### The share of Zr replaced by Hf at which ZrO2 (P4_2/nmc) reaches a given lattice parameter c

For ZrO2 (P4_2/nmc), the question is which share of Zr replaced by Hf brings the lattice parameter c to 5.2614 Å, within 0.0040 Å. Runs with MACE-MPA-0+D3(BJ) in MACE 0.3.16 settle it. Only a discrete set of settings can be examined here, namely 0, 25, 50, 75 and 100 %.

A first calculation at 50 % yields 5.2341 Å.
That lies below the target, but from one point we cannot yet tell the direction. A second run at 75 % gives 5.2108 Å.
A linear estimate from the last two runs places the target near 21 %. We take the nearest available setting, 25 %, and obtain 5.2503 Å.
Drawing a straight line through the last two results, we expect the target at about 11 %. The closest setting we can use is 0 %. It gives 5.2610 Å.
This is close enough to the target, and no further run is needed.